The task is to determine the pressure at which the volume per atom of Ba2Sc4ZrHfO12 (Pm) reaches 12.01 Å³, within 0.05 Å³. This is addressed by calculations with PBEsol in VASP 6.6.1. Calculations are available only at the following settings: 0, 4, 8 and 16 GPa.

The starting point is 0 GPa. The result there is 12.54 Å³.

At this stage the result is too high. It is known that pressure lowers the volume per atom. The search therefore moves to 8 GPa, where the value is 11.99 Å³.

This satisfies the tolerance, and the search is concluded.

For reference, interpolation between the runs gives about 7.71 GPa as the setting for exactly 12.01 Å³.